Target: a Debye temperature of 549.75 K, within 10.00 K, among 11 crystals of three elements. Each candidate is calculated separately with MACE-MPA-0 in MACE. Earlier calculations give the following values of the volume per atom for the candidates.

| candidate | structure | volume per atom (Å³) |
|---|---|---|
| Co2RhW | P4/mmm | 12.7 |
| Mn2FeNi | P4/mmm | 12.0 |
| TaNbCo4 | F-43m | 12.8 |
| MnFe2Co | Imma | 11.6 |
| ZnCd2S3 | P3m1 | 24.2 |
| AlRuO3 | cubic perovskite | 9.8 |
| Hg3Te2Se | P3m1 | 35.1 |
| IrMoSi | half-Heusler | 16.8 |
| Ge2SnC3 | P3m1 | 14.0 |
| Sc5InN6 | P2/m | 11.7 |
| TaMoN2 | Imm2 | 10.5 |

In earlier results for crystals of three elements, volume per atom and Debye temperature mostly move in opposite directions, with a larger volume per atom corresponding to a lower Debye temperature. Candidates are chosen accordingly. First, Co2RhW is calculated, giving 492.30 K. Too low. Moving to a smaller volume per atom, AlRuO3 (9.8 Å³) is calculated next and gives 578.80 K. From the last two results, a linear estimate places the target at a volume per atom of about 10.8 Å³. The candidate nearest to this is TaMoN2, with a volume per atom of 10.5 Å³. It gives 555.30 K. This meets the target within the tolerance, and the search among the crystals ends here.